The aim is a defect formation energy of 1.6 eV (within 0.1 eV) among 11 hydrogen interstitials. SevenNet-0+D3(BJ) calculations in SevenNet treat one candidate at a time. Previously calculated values of the maximum shift of a host atom for all candidates are collected in the table that follows.

```
candidate   crystal structure                                                                     defect  max. shift of a host atom (Å)
Sr6AlGaN6                 P-6                                           H interstitial, cell of 29 atoms                          0.307
Al3GaO6                    R3                                           H interstitial, cell of 41 atoms                          0.196
LiF                    I4/mmm  H interstitial, +0.5% biaxial strain in the (001) plane, cell of 33 atoms                          0.141
ZrHf3S8                 P-3m1                                           H interstitial, cell of 37 atoms                          0.132
CaH2                     Pnma                                           H interstitial, cell of 25 atoms                          0.106
SnSeS                  P6_3mc                                           H interstitial, cell of 25 atoms                          0.469
CdAl2O4                spinel                                           H interstitial, cell of 29 atoms                          0.442
GaIn2N3                  P3m1                                           H interstitial, cell of 37 atoms                          0.594
Ge3N4                  P6_3/m                                           H interstitial, cell of 29 atoms                          0.289
LiBO2                   I-42d                                           H interstitial, cell of 33 atoms                          0.295
GeSn3Se6S2              P-3m1                                           H interstitial, cell of 37 atoms                          0.512
```

The choice of candidates relies on a trend from earlier results for hydrogen interstitials: a larger maximum shift of a host atom mostly goes with a lower defect formation energy. Starting with the H interstitial in CaH2 yields 1.9 eV. Next is the H interstitial in LiF, whose maximum shift of a host atom of 0.141 Å is larger. Its result is 2.8 eV. Against expectation, the H interstitial in LiF moves the result away from the target, so more than maximum shift of a host atom is at work. The search proceeds. Since the value is too high, the H interstitial in Sr6AlGaN6 is tried next, having a larger maximum shift of a host atom of 0.307 Å. It yields -0.7 eV. Next comes the H interstitial in Al3GaO6, whose maximum shift of a host atom of 0.196 Å is closest to the linear estimate of 0.198 Å. Its result is 1.6 eV. Since this agrees with the target of 1.6 eV, the search ends with this crystal.